# Selecting from crystals of three elements by volume per atom

Among 9 crystals of three elements, we seek a volume per atom of 16.90 Å³, allowing a deviation of 0.80 Å³. Calculations with r2SCAN in VASP proceed one candidate at a time. We know the mean atomic mass of all candidates in advance, as the table below shows.

```
candidate,structure,mean atomic mass (u)
TiSiC2,Pmm2,25.0
NbRhSi,half-Heusler,74.6
Sc2GaN3,P-3m1,33.6
HfTi3O8,C2/m,37.5
ZnCd3O4,P-6m2,58.3
Zn2CdTe3,C222_1,104.3
AlIn3Te4,Cmcm,110.2
HfWN2,P-3m1,97.6
LaIrGe,I4_1md,134.6
```

Among crystals of three elements, a higher mean atomic mass mostly goes with a larger volume per atom, as earlier results show. The search uses this relation to choose its candidates.

1. We begin with Zn2CdTe3, which gives 30.64 Å³.
2. Since the result exceeds the target, the next candidate has a lower mean atomic mass. We take Sc2GaN3 (33.6 u) and find 10.78 Å³.
3. A linear estimate from the last two results places the target near a mean atomic mass of 55.4 u. We take ZnCd3O4, the closest of those left at 58.3 u, and obtain 14.61 Å³.
4. A straight line through the last two results puts the target at a mean atomic mass of about 73.1 u. Among the remaining candidates, NbRhSi comes nearest (74.6 u), and it gives 16.91 Å³.

Here the result agrees with the target of 16.90 Å³, which identifies this crystal as the one sought.